To find the biaxial strain in the (001) plane at which ZrVC2 (P4/mmm) has a volume per atom of 10.84 Å³ (within 0.04 Å³), I did a series of PET-OMat-S runs with UPET. I should mention that I'm limited to -1.5, 0, +1.5 and +3 %, and runs at any other setting aren't possible.

I started at 0 %, which gave 11.12 Å³. Because stretching a crystal usually gives it more volume, a value that is too high tells you which side of the range to search. I therefore went to -1.5 % and got 10.86 Å³. That falls within the tolerance, so no further runs were needed.